Screening single layers for a specified ionisation energy

The ionisation energy of 13 single layers is calculated one candidate at a time, with HSE06 in VASP 6.6.1, until one reaches 6.62 eV within 0.10 eV. The crystal structures had been relaxed with rev-vdW-DF2 before these calculations. The band gap of each candidate, known from earlier calculations, is listed below.

\begin{tabular}{lr}
\hline
candidate & band gap (eV) \\
\hline
BN & 5.64 \\
Ge2TeSe & 0.91 \\
WMoTe4 & 1.58 \\
MnCdCl4 & 4.59 \\
CdBr2 & 4.52 \\
BSb & 0.60 \\
ScHO2 & 5.27 \\
CrSBr & 1.94 \\
Sn2AsBr & 0.98 \\
FeTe2C2N2 & 2.33 \\
GeS & 2.35 \\
ZnBi2Te4 & 0.97 \\
Pb2TeSe & 1.34 \\
\hline
\end{tabular}

Among single layers, those with a larger band gap have mostly had a higher ionisation energy in earlier results, and the search uses this.

For ScHO2, the first candidate, the ionisation energy is 6.20 eV. The value lies below the target, so BN is chosen for its larger band gap, 5.64 eV. It yields 6.64 eV. The result is within the tolerance. This crystal is the one sought, found after two runs.